Here the goal is a density of 5.826 g/cm³, to within 0.300 g/cm³, and the candidates are 12 crystals of the CsCl type. Using SevenNet-0 in SevenNet, we calculate them one at a time. Here is the known mean atomic mass for each candidate:

| candidate | mean atomic mass (u) |
|---|---|
| YSi | 58.50 |
| CaPd | 73.25 |
| ScCd | 78.68 |
| BePd | 57.72 |
| MgO | 20.15 |
| TaMo | 138.45 |
| LiCu | 35.24 |
| CuPd | 84.98 |
| MgPd | 65.36 |
| AlSn | 72.85 |
| CoSi | 43.51 |
| ZrOs | 140.73 |

Earlier results for crystals of the CsCl type offer a useful guide: those with a higher mean atomic mass mostly have a higher density as well. The search begins with ZrOs, giving 13.085 g/cm³. That is too high, so the next pick has a lower mean atomic mass: YSi, at 58.50 u. It gives 4.341 g/cm³. On a straight line through the last two results, the target falls at a mean atomic mass of about 72.47 u. So we try AlSn, the closest one left at 72.85 u, and get 5.309 g/cm³. The linear estimate from the last two results is a mean atomic mass of about 80.51 u. That makes ScCd, with 78.68 u, the nearest remaining match, and it gives 5.860 g/cm³. This crystal fits the target of 5.826 g/cm³, and the search ends here.